## Choice of a crystal among crystals of space group I4/mmm by transverse speed of sound

Which of 11 crystals of space group I4/mmm has a transverse speed of sound of 1.571 km/s, within 0.070 km/s? The transverse speed of sound is calculated with PBEsol in Quantum ESPRESSO, one candidate at a time.

Each candidate's volume per atom, as found in earlier calculations, appears in the table below.

| candidate | volume per atom (Å³) |
|---|---|
| Sr2ZnN2 | 18.5 |
| TlPd3 | 16.1 |
| Ca2ZnN2 | 15.6 |
| BaCu2Se2 | 20.6 |
| Ba2ZnN2 | 21.9 |
| TlCu2S2 | 18.2 |
| Sr2Hg | 36.9 |
| CaNi2As2 | 16.1 |
| LaCo2Si2 | 15.6 |
| ZrTi3H8 | 7.5 |
| Sr2HgN2 | 19.7 |

For crystals of space group I4/mmm, earlier results link a larger volume per atom to a lower transverse speed of sound in most cases. The choice of the next candidate follows this trend. The first candidate is ZrTi3H8, with a transverse speed of sound of 2.425 km/s. The result is too high. A crystal with a larger volume per atom follows, TlPd3 at 16.1 Å³, and gives 1.869 km/s. The last two results, joined by a straight line, call for a volume per atom near 20.7 Å³. Among those left, BaCu2Se2 (20.6 Å³) is closest. It gives 1.929 km/s. The result for BaCu2Se2 moved away from the target, against the rule of thumb, so the volume per atom is not all that counts. To lower the result, a crystal with a larger volume per atom is taken: Ba2ZnN2 (21.9 Å³). Its result is 2.127 km/s. This goes against the rule of thumb: the value for Ba2ZnN2 lies further from the target. Other factors besides the volume per atom play a part. To lower the result, a crystal with a larger volume per atom is taken: Sr2Hg (36.9 Å³). Its result is 1.592 km/s. This crystal meets the target of 1.571 km/s within the tolerance and is the one that was looked for.